Band gap across a set of crystals that contain strontium

Using PBE in GPAW 26.7.0, the band gap of 10 crystals that contain strontium is calculated one candidate at a time until one lies within 0.1 eV of 3.4 eV.

The following table gives each candidate with its formation energy, taken from earlier calculations.

```
candidate,structure,formation energy (eV/atom)
Ba2SrHf2TiO9,Cmmm,-3.2220
SrTe,rock salt,-1.7406
Sr5Si3,I4/mcm,-0.3939
Na2Sr6BiSbO12,R-3,-2.2212
SrAlGa3,I-4m2,-0.3720
Sr3HfSn2O9,P4/mmm,-2.5466
Sr2PdO3,Immm,-2.0221
Sr2ZrTiO6,Fm-3m,-3.1900
Sr2SnPbO6,Fm-3m,-1.8733
SrZrO3,Imma,-3.3007
```

Among crystals that contain strontium, a higher formation energy has mostly gone with a smaller band gap in earlier results, and the search uses this as a guide. We start with Sr3HfSn2O9, which gives 1.7 eV. Below the target, the search moves to a lower formation energy and takes SrZrO3 (-3.3007 eV/atom). This gives 3.6 eV. From a straight line through the two latest results, the target corresponds to a formation energy of roughly -3.2213 eV/atom. Among the remaining crystals, Ba2SrHf2TiO9 (-3.2220 eV/atom) is closest. Its result is 2.5 eV. The search produced no match. Its rule and the results obtained narrow the required formation energy to between -3.3007 eV/atom and -3.2220 eV/atom, and no candidate still untested lies in that range. Of the crystals computed, SrZrO3 gave the closest value, 3.6 eV.